### Finding the biaxial strain in the (0001) plane that gives AlH3 (R-3c) a chosen minimum direct gap

Using G0W0@PBE in VASP, we search for the biaxial strain in the (0001) plane at which the minimum direct gap of AlH3 (R-3c) comes to 4.466 eV, allowing a deviation of 0.006 eV. The crystal structures used here come from an earlier relaxation with PBE. We can run the calculation only at -2.4, -1.6, -0.8 and 0 %.

The search opens with a run at 0 %. It yields 4.340 eV. The search begins at one end of the available settings. The result lies below the target, which points the search inward. The run with -0.8 % follows and gives 4.394 eV.

From a linear estimate through the last two points, the target lies at about -1.87 %. At -1.6 %, the closest available setting, the calculation gives 4.438 eV. The last two runs, joined by a straight line, point to roughly -2.11 %. We choose -2.4 %, the nearest available setting, and find 4.466 eV. The result is close enough to the target of 4.466 eV, so no further run is needed.